The question addressed here is what biaxial strain in the (0001) plane gives ZrS2 (CdI2 type) a volume per atom of 21.15 Å³, allowing a deviation of 0.05 Å³. It is answered by calculations with PBE+D3(BJ) in VASP 6.6.1. The setting may take the values -2.25, -1.5, -0.75 and 0 % and no others.

At 0 %, the initial calculation yields 21.79 Å³. The result up to this point is too high. Given that stretching a crystal usually gives it more volume, the setting -0.75 % is taken next, and it gives 21.52 Å³.

The last two runs, joined by a straight line, point to approximately -1.78 %. At -1.5 %, the closest available setting, the value is 21.26 Å³. Continuing beyond the last setting to -2.25 % gives 20.99 Å³, as the previous step had not gone far enough. Between the adjacent settings -2.25 % and -1.5 %, the results bracket the target of 21.15 Å³, yet both lie outside the tolerance. The best available choice is therefore -1.5 %, which gives 21.26 Å³. By linear interpolation, the target corresponds to about -1.81 %.